The task was to determine at which thickness of a film with (100) faces Ag2HgSiTe4 (I-42m) has an ionisation energy of 5.192 eV to within 0.010 eV. I answered it with rev-vdW-DF2 runs in CP2K 2026.2. Before these calculations, I relaxed all structures with r2SCAN. Only the settings 6.3, 9.4, 12.6 and 15.7 Å are open to me for calculations.

Starting point: 12.6 Å, result 5.372 eV. The value is above the target. To find the direction, I tried 9.4 Å, which gave 5.189 eV. The result lies within the tolerance of the target, so no further runs are needed.